### Finding a crystal with a given formation energy among crystals that contain fluorine

This search asks which of 14 crystals that contain fluorine reaches a formation energy of -0.620 eV/atom, within 0.100 eV/atom. We use r2SCAN in GPAW 26.7.0 and calculate one candidate at a time.

We do not need to calculate the mean atomic mass, because it is already known for all candidates, and the table lists it.

| candidate | mean atomic mass (u) |
|---|---|
| Rb2SnF6 (Fm-3m) | 44.8 |
| GaSnF5 (Immm) | 40.5 |
| YOF (P4/nmm) | 41.3 |
| CaHF (P4/nmm) | 20.0 |
| CsRbAg2F6 (I422) | 54.8 |
| Ag5Cl4F (I4/mmm) | 70.0 |
| KAsF6 (R-3) | 28.5 |
| CuBiF4 (R-3m) | 58.1 |
| TaClF3 (cubic perovskite) | 54.7 |
| Ag5Br4F (I4/mmm) | 87.8 |
| Ag5I4F (I4/mmm) | 106.6 |
| K3SiF7 (P4/mbm) | 25.3 |
| GaH2F (P4/mmm) | 22.7 |
| CuBiNF (P3m1) | 76.4 |

Our choice was guided by earlier results for crystals that contain fluorine, which show that those with a higher mean atomic mass mostly also have a higher formation energy. The calculation for Rb2SnF6, the first candidate, gives -2.975 eV/atom. We need to bring the value up, so the next crystal should have a higher mean atomic mass. We pick Ag5Br4F (87.8 u) and get -0.606 eV/atom. So this is the crystal that was sought, and the search ends at this point.